## A target transverse speed of sound among crystals that contain platinum

The search here runs through 13 crystals that contain platinum, looking for a transverse speed of sound of 2.359 km/s within 0.070 km/s. Each candidate is calculated in turn with PET-OMAD-S, using UPET. Each candidate's mean nearest-neighbour distance has been calculated before, and the values are listed below.

```
candidate,mean nearest-neighbour distance (Å)
AgPtRu3 (R3m),2.635
CaHfPt2 (Amm2),2.775
ZrPtSi (Pnma),2.563
CaCu2Pt3 (Cmmm),2.624
AgPtIr3 (R3m),2.698
Al2Pt (antifluorite),2.553
AuPt (P4/mmm),2.809
Ti2NiPtGe2 (P-4m2),2.469
PdPtTe2 (R3m),2.622
TaPtSi (Pnma),2.464
LaPt2 (cubic Laves),2.908
PtP2 (Pa-3),2.255
ZrPtSn2Se8 (C2/m),2.590
```

For crystals that contain platinum, earlier calculations suggest that the transverse speed of sound is mostly lower when the mean nearest-neighbour distance is larger. The choice of candidates follows that trend.

A calculation for Ti2NiPtGe2 opens the search and yields 2.939 km/s. Too high, then. Next is PdPtTe2, whose mean nearest-neighbour distance of 2.622 Å is larger, and it yields 1.161 km/s. Going by a straight line through the last two results, the target should sit at a mean nearest-neighbour distance of about 2.519 Å. Next comes Al2Pt (2.553 Å), giving 2.370 km/s. This crystal fits, and the search ends here.